## Finding a crystal with a required effective hole mass among crystals of space group C2

This section shows how to search a set of 8 crystals of space group C2 for an effective hole mass of 2.91 mₑ, within 0.10 mₑ. The effective hole mass of each candidate is calculated in turn with LDA in CP2K. The table below lists the minimum direct gap of each candidate, as known from earlier calculations.

\begin{tabular}{lr}
\hline
candidate & minimum direct gap (eV) \\
\hline
Ga4N3F3 & 1.436 \\
Sc4N3F3 & 2.026 \\
Sc3Al2InN6 & 1.690 \\
SiO2 & 7.268 \\
Sc3Ga2InN6 & 1.697 \\
Si5Ge7 & 0.966 \\
Ge2CO6 & 4.239 \\
SnC3O8 & 3.148 \\
\hline
\end{tabular}

It helps to know a trend seen in earlier results for crystals of space group C2: a larger minimum direct gap usually comes with a larger effective hole mass. We rely on this trend when picking candidates.

The first candidate is Ga4N3F3, with a calculated effective hole mass of 1.13 mₑ. The result lies below the target. We therefore turn to Ge2CO6, which has a larger minimum direct gap of 4.239 eV, and obtain 3.90 mₑ. From a straight line through the last two results we estimate a minimum direct gap of about 3.237 eV. The best match among the remaining crystals is SnC3O8 (3.148 eV), for which we find 2.97 mₑ. This crystal meets the target within the tolerance, which concludes the search.